Na3LiZn2S4 (Imm2): finding the pressure that gives the wanted lattice parameter a

The question is at what pressure the lattice parameter a of Na3LiZn2S4 (Imm2) reaches 3.795 Å, to within 0.020 Å. It is answered by calculations with SevenNet-0 in SevenNet 0.13.0. Worth bearing in mind that runs are limited to 0, 5, 10 and 20 GPa.

A first calculation at 0 GPa comes out at 3.916 Å. 10 GPa was chosen next because pressure usually shortens the lattice parameters and the last value was too high. It comes out at 3.696 Å. Drawing a straight line through the last two points puts the target near 5.5 GPa. We run the nearest available setting, 5 GPa, and get 3.786 Å. This meets the target of 3.795 Å to within the tolerance, and the search ends.

For the record, every run described above, oldest first:

```
pressure (GPa)	a (Å)
0	3.916
10	3.696
5	3.786
```